**The density of states near the Fermi level of La2Y2Si3 (P-6m2) as a function of pressure**

Using r2SCAN in Quantum ESPRESSO, we looked for the pressure at which the density of states near the Fermi level of La2Y2Si3 (P-6m2) comes to 0.807 states/eV per atom, allowing a deviation of 0.008 states/eV per atom. The available runs are restricted to 0, 1.5, 3 and 4.5 GPa, and intermediate settings were not computed.

The first run, at 0 GPa, gives 0.980 states/eV per atom. With the first run at an extreme setting giving too high a value, there was only one way to go, and 1.5 GPa was run next, giving 0.923 states/eV per atom.

The last two runs, joined by a straight line, suggest roughly 4.6 GPa, and the nearest setting we could use, 4.5 GPa, yields 0.811 states/eV per atom. The result falls within the tolerance, so no further runs are needed. In total the search took three runs.